Which of 9 films that contain sulfur has an electron affinity of 4.16 eV, within 0.06 eV? We calculated the electron affinity with PBE+D4 in CP2K 2026.2, one candidate at a time. The structures entering these calculations had been optimized with PBE.

As a starting point, the table below lists the band gap of each candidate as obtained in earlier calculations.

```
candidate	crystal structure	film	band gap (eV)
BaS2(010)	C2/c	9.6 Å	1.69
CsRbGa2S4(100)	C2	14.1 Å	2.60
Cd5Te2S3(100)	I-4m2	6.6 Å	1.12
Hg2SeS(11-20)	P3m1	4.3 Å	1.50
ZnCdHg2S4(010)	Cm	4.1 Å	1.73
MgHg2SeS2(11-20)	P3m1	4.3 Å	2.14
CuInS2(110)	I-42d	3.9 Å	1.35
Zn5Se3S2(100)	I-4m2	8.0 Å	2.04
Al2CS(11-20)	R-3m	9.6 Å	0.17
```

Among films that contain sulfur, a larger band gap has mostly been found together with a smaller electron affinity in earlier results, and the selection of candidates was guided accordingly.

1. For MgHg2SeS2(11-20), the first candidate, the calculation yields 3.87 eV.
2. To raise the result, we selected a crystal with a smaller band gap: ZnCdHg2S4(010), at 1.73 eV. Its calculation yields 4.15 eV.

This crystal thus satisfies the target of 4.16 eV within the tolerance and is the one sought.